On the pressure at which SnO2 (rutile) attains a prescribed band gap

For SnO2 (rutile), the aim is a band gap of 1.373 eV, within 0.040 eV, and the quantity to be varied is the pressure. The calculations were carried out at the PBEsol level in FLEUR MaX-R8.1. Calculations are, however, available only at 0, 5, 10 and 15 GPa, so the answer must be drawn from these settings alone.

Starting at 0 GPa, one obtains 0.881 eV. 10 GPa is taken next, because the first run, made at the outermost setting, returned a value that was too low and so left only one direction open. The value at 10 GPa is 1.384 eV. The target of 1.373 eV is thereby met to within the tolerance, and the search stops here. The runs, interpolated, suggest that 1.373 eV itself corresponds to approximately 9.78 GPa.